Find, among 8 crystals of space group P6_3/mmc that contain carbon, one with a density of 11.61 g/cm³ within 0.08 g/cm³. Each candidate is calculated in turn with vdW-DF-cx in VASP. The table below lists the mean atomic mass of each candidate, known in advance.

| candidate | mean atomic mass (u) |
|---|---|
| Ti2AlC | 34 |
| Hf2InC | 121 |
| Zr2AlC | 55 |
| Ti2SnC | 57 |
| V2AlC | 35 |
| Ti2SiC | 34 |
| Cr2AlC | 36 |
| Ti2GeC | 45 |

Earlier results for crystals of space group P6_3/mmc that contain carbon show that a higher mean atomic mass mostly goes with a higher density. This guides the choice.

The search begins with Cr2AlC, giving 5.47 g/cm³. The result is below the target, so we move to a higher mean atomic mass and take Hf2InC, at 121 u. Result: 11.61 g/cm³. This is the one looked for. It agrees with 11.61 g/cm³ within the tolerance.